For Zn3CdTe4 (P3m1), the biaxial strain in the (0001) plane is changed until the volume per atom is 29.3 Å³, within 0.1 Å³. All runs are done with bond-order in LAMMPS. Only the values -2.4, -1.2, 0, +1.2 and +2.4 % can be sampled in the calculations.

The search begins at -1.2 %, which gives 28.5 Å³. The value is too low at this point. We moved to 0 %, since stretching a crystal usually gives it more volume. The new value is 28.9 Å³. From a straight line through the last two points, the target lies at about +1.2 %. The run at +1.2 % gives 29.4 Å³. This result lies close enough to the target of 29.3 Å³. The search stops after three runs.